The question is at which thickness of a film with (11-20) faces the ionisation energy of LiGaTe2 (R3m) reaches 5.12 eV, within 0.02 eV. I answered it with PBE calculations in GPAW 26.7.0. We can only run at 6.6, 11, 15.4 and 19.8 Å, which means the closest match among those is the best we can report.

I started at 11 Å and got 5.21 eV.

That's too high, and from one run there's no telling which way to go, so the second run is at 15.4 Å. It gives 5.11 eV.

This one is inside the tolerance, which ends the search.